Search among crystals that contain indium for a target effective hole mass

Which of 9 crystals that contain indium has an effective hole mass of 0.66 mₑ, within 0.07 mₑ? The effective hole mass is calculated for one candidate at a time with PBE in GPAW.

Previously calculated band gap for each candidate:

| candidate | structure | band gap (eV) |
|---|---|---|
| ScInO3 | R-3 | 3.111 |
| In4Tl4I3Br4Cl | I4mm | 1.553 |
| Al2GaIn5P8 | Amm2 | 1.067 |
| InAlSb2 | P-4m2 | 0.330 |
| AlInCu2Se4 | P-3m1 | 0.506 |
| ScGaInN3 | P3m1 | 1.503 |
| Mn2InCuTe4 | I-42m | 0.789 |
| AlGaInAs3 | Imm2 | 0.297 |
| Al2InP3 | P3m1 | 1.347 |

In earlier results for crystals that contain indium, the effective hole mass is mostly larger when the band gap is larger. This is used to choose the next candidate. Run 1 is Mn2InCuTe4. Its effective hole mass is 1.70 mₑ. The result exceeds the target. Next is a crystal with a smaller band gap, AlGaInAs3 (0.297 eV), which gives 0.06 mₑ. Joining the last two results by a straight line, the target corresponds to a band gap near 0.477 eV. Next is AlInCu2Se4, at 0.506 eV, giving 0.63 mₑ. The target value 0.66 mₑ is met by this crystal, and the search stops.